You wanted to know at which thickness of a film with (010) faces Zn2CdO3 (Imm2) has a minimum direct gap of 1.260 eV, to within 0.040 eV. I ran PBEsol in GPAW at several settings to find out. For the setting itself, the options are limited to 5, 10, 15 and 20 Å.

Starting at 10 Å, the calculation gave 0.786 eV.

The value was below the target, so I added a run at 15 Å to see the direction. That gave 0.565 eV.

On the other side, at 5 Å, the result was 1.242 eV, after the last step had gone the wrong way.

With that, the target of 1.260 eV is met within the tolerance, and the search is done.